The density of Ni2B (I4/mcm) is to be brought to 8.528 g/cm³, within 0.020 g/cm³, by choosing the biaxial strain in the (100) plane. The calculations use UPET 0.3.1 with PET-OMAD-S. Calculations can be done at -2, -1, 0, +1 and +2 % and at no other setting.

At 0 %, the first run gives 8.358 g/cm³.

It is known that stretching a crystal usually lowers its density. With the current value too low, the search continues at -2 %, which yields 8.522 g/cm³.

This agrees with 8.528 g/cm³ to within the tolerance, and the search is complete.